This report covers a search among 10 crystals of space group P6_3/mmc for a density of 20.69 g/cm³ within 0.30 g/cm³. Each candidate is calculated separately with RPBE in VASP.

Candidates and their known mean atomic masses:

```
candidate  mean atomic mass (u)
Re                        186.2
Sc                         45.0
Ca                         40.1
P                          31.0
B                          10.8
Na                         23.0
Lu                        175.0
Te                        127.6
Be                          9.0
Sr                         87.6
```

In earlier results for crystals of space group P6_3/mmc, mean atomic masses and densities mostly moved in the same direction: a higher mean atomic mass, a higher density. This trend guides the selection here. Starting with Sc, the calculated density is 2.90 g/cm³. Too low. Moving to a higher mean atomic mass, Re (186.2 u) is calculated and yields 20.50 g/cm³. The value agrees with 20.69 g/cm³ within tolerance, which identifies this crystal as the one being searched for.